I want the strain along [1-100] under uniaxial stress at which Ga2In2Se3S (P3m1) has a minimum direct gap of 1.01 eV, to within 0.01 eV. To find it, I run HSE06@PBE calculations in GPAW 26.7.0. Before these calculations, I relaxed the crystal structures with PBE+D3(BJ). For the calculations, I am limited to 0, +0.5, +1 and +1.5 %.

Starting at +0.5 %, I get 0.98 eV. The value is below the target. To learn which direction raises it, I run a second point at 0 % and get 1.03 eV. Between the neighbouring settings 0 % and +0.5 % the result passes the target of 1.01 eV, but neither comes close enough. The nearest is 0 % at 1.03 eV. Interpolating linearly, I estimate the target would be reached at about +0.20 %.